Using PET-OMAD-S in UPET 0.3.1, we search for the biaxial strain in the (10-10) plane at which the density of AlNiCu (P3m1) equals 6.759 g/cm³ to within 0.010 g/cm³. We should keep in mind that runs are possible only at 0, +1.2, +2.4 and +3.6 %.

The first run, at 0 %, gives 6.852 g/cm³. So far the result is too high. Physics tells us that stretching a crystal usually lowers its density, and following that hint we move to +2.4 %, where the value comes out at 6.680 g/cm³. If we draw a straight line through the last two results, it meets the target at roughly +1.3 %. We therefore run at +1.2 %, the closest setting available, and obtain 6.764 g/cm³. Since this is within the tolerance of the target, the search ends at this point.